**Finding the biaxial strain in the (001) plane at which AlPt (CsCl type) reached the strain normal to the plane we wanted**

We used CP2K with PBE to work out which biaxial strain in the (001) plane gave AlPt (CsCl type) a strain normal to the plane of 1.4 %, allowing 0.3 % either way. Only the settings -1.5, -0.75, +0.75 and +1.5 % are admissible for the calculations.

The first run, at +1.5 %, gave -2.9 %.

Since a crystal that is stretched in a plane usually gets thinner across it, and our value was too low, we went to -0.75 % next. It came out at 1.4 %.

That landed within the tolerance, which ended the search.